For 15 sheets that contain sulfur, the aim is to find one with an effective hole mass of 0.979 mₑ (tolerance 0.090 mₑ). The effective hole mass was obtained one candidate at a time, using PBEsol in VASP 6.6.1. From earlier calculations, band gap is available for every candidate and is given in the table below.

```
candidate      band gap (eV)
Sb2SeS2                0.806
W2MoTeSe2S3            1.612
GaSbSe2S               0.609
Pb3SO6                 2.682
In2Si2Te5S             0.764
GeSn2Se4S2             0.488
HgSbS3                 1.254
CrSBr                  0.432
Ta2BiPS4O4             2.295
Bi4Sb2Te3S6            0.651
Sn3SO6                 2.174
In4TeSe2S              1.289
GaSnSbS4               0.409
ScTa2BiS4O4            1.817
AlGa3In4Se2S6          2.047
```

Since earlier results for sheets that contain sulfur show that a larger effective hole mass is mostly found together with a larger band gap, the candidates were chosen accordingly.

1. The search begins with GaSbSe2S. Its effective hole mass comes out as 0.397 mₑ.
2. To bring the result up, HgSbS3 was tried, having a larger band gap of 1.254 eV. It gives 0.442 mₑ.
3. Too low a value is obtained, so the search moves to a larger band gap. W2MoTeSe2S3, at 1.612 eV, gives 0.545 mₑ.
4. This is too low, so a crystal with a larger band gap is taken next: ScTa2BiS4O4, with a band gap of 1.817 eV. It gives 0.492 mₑ.
5. Contrary to the rule of thumb, ScTa2BiS4O4 moved the result away from the target. Band gap alone does not decide the outcome, and the search goes on. As the result is below the target, Sn3SO6 was chosen next for its larger band gap (2.174 eV). This gives 1.033 mₑ.

This crystal is thus the one that was sought, found after five runs.